### Picking a crystal by its transverse speed of sound from crystals that contain sulfur

Suppose we need a transverse speed of sound of 2.23 km/s, within 0.05 km/s, and have 13 crystals that contain sulfur to choose from. Using MACE-MPA-0 in MACE, we calculate the transverse speed of sound of one candidate after another.

This table lists the known mean atomic mass of each candidate.

```
candidate    structure  mean atomic mass (u)
ZnHg3Se2S2          Cm                 111.2
MgZn3Cd2S6        P31m                  53.1
GeSnSeS         P4/mmm                  75.6
FeBiSO2           P4mm                  65.8
Zn8SeS6O         F-43m                  50.6
Ba2ZrTiS6        Fm-3m                  60.6
TiNiS2            Imm2                  42.7
InCu3S3            R-3                  57.4
CaSnSO2         P4/mmm                  44.6
MgPb2Se2S         Immm                 104.8
Zn2CdHgS4           Cm                  71.5
SiGe3C2S2O2         P1                  36.6
CuAgAsS3            Cc                  57.1
```

In earlier results for crystals that contain sulfur, the transverse speed of sound mostly falls as the mean atomic mass rises, so a higher mean atomic mass points to a lower transverse speed of sound. This guides our choice.

Starting with Ba2ZrTiS6, we get a transverse speed of sound of 2.82 km/s.

Too high. We pick a crystal with a higher mean atomic mass, GeSnSeS (75.6 u), and get 2.22 km/s.

This crystal meets the target within the tolerance, and the search ends after two runs.